Question: which of 11 crystals that contain zinc has an effective hole mass of 0.286 mₑ, within 0.060 mₑ? The effective hole mass is calculated with LDA in SIESTA 5.4.2, one candidate at a time. Earlier calculations give the band gap of each candidate:

```
candidate          band gap (eV)
ScZn3InO6 (R3m)            1.558
ZnSnO2 (I4mm)              1.251
Zn3AlInO6 (R3m)            1.597
MgZn2S3 (Pmn2_1)           2.538
ZnGaInSe4 (I-4)            1.080
ZnAlPS (R3m)               2.059
ZnCdHgS3 (P3m1)            0.625
Mg3ZnO4 (Cm)               2.259
Zn6TeSe5 (R3)              1.247
Zn2Al3InO8 (R-3m)          3.016
CdZnS2 (P6_3mc)            1.444
```

The choice rests on earlier results for crystals that contain zinc. In these, the band gap and the effective hole mass mostly rise together.

The first candidate is ScZn3InO6. Its effective hole mass comes out at 1.531 mₑ. Too high. Next comes a crystal with a smaller band gap, ZnCdHgS3 (0.625 eV). Result: 0.203 mₑ. Too low. Next comes a crystal with a larger band gap, ZnGaInSe4 (1.080 eV). Result: 0.215 mₑ. Since the result is too low, the next candidate has a larger band gap. This is ZnSnO2, with 1.251 eV. Its result: 0.516 mₑ. Linear estimate from the last two results: a band gap of about 1.120 eV. The nearest remaining candidate is Zn6TeSe5 (1.247 eV). Result: 0.253 mₑ. The result is within the tolerance. The search ends with this crystal.